## A target band gap among crystals of space group C2

We look among 11 crystals of space group C2 for one whose band gap is 4.22 eV, to within 0.10 eV. Each candidate is calculated separately with r2SCAN+rVV10 in VASP 6.6.1.

From earlier calculations, the mean nearest-neighbour distance of each candidate is already known:

```
candidate	mean nearest-neighbour distance (Å)
Sc3Al2InN6	2.1229
Si11Sn	2.3653
Si11Ge	2.3535
K2TaNbO6	2.0981
TaNb3P4	2.5372
ScInSi2O7	1.7116
CrAgP2Se6	2.3024
AgMoP2Se6	2.3110
CdGe2SnO7	1.8144
MgSnP2S6	2.1770
Li2TaNbO6	1.9858
```

For crystals of space group C2, earlier results point one way: a larger mean nearest-neighbour distance mostly comes with a smaller band gap. The choice of candidate follows this.

1. The first crystal calculated is Sc3Al2InN6. Result: 1.71 eV.
2. The result is below the target, so we move to a smaller mean nearest-neighbour distance. ScInSi2O7 has 1.7116 Å and gives 4.28 eV.

That fits, so the search stops with this crystal after two runs.